**The volume per atom of Zr4Al3 (P6/mmm) as a function of biaxial strain in the (0001) plane: locating the target**

For Zr4Al3 (P6/mmm), we are looking for the biaxial strain in the (0001) plane that gives a volume per atom of 18.986 Å³ within 0.070 Å³. Each run is a PBEsol calculation in SIESTA. We can carry out the calculations at -2.4, -1.2, 0, +1.2 and +2.4 %, and at no other settings.

We started at 0 % and got 19.313 Å³. So far the result is too high. Since stretching a crystal usually gives it more volume, we moved to -2.4 % next, and that gave 18.687 Å³.

From the last two points, a straight line hits the target at roughly -1.3 %. The closest setting on offer is -1.2 %, with a result of 18.992 Å³. With that inside the tolerance, we can stop. The search used three runs altogether.